# Finding the biaxial strain in the (100) plane at which SiSn3 (P-4m2) reaches a chosen volume per atom

Calculations with PBE+SOC in SIESTA are used to find out which biaxial strain in the (100) plane brings the volume per atom of SiSn3 (P-4m2) to 31.35 Å³, to within 0.09 Å³. No settings other than -4.5, -3, -1.5 and 0 % can be used in the calculations.

The value at −1.5 %, the first setting tried, is 31.90 Å³. At this stage the value is too high. Since stretching a crystal usually gives it more volume, the search moved to −3 %, and the calculation there gave 31.31 Å³. With this value inside the tolerance, the search is finished.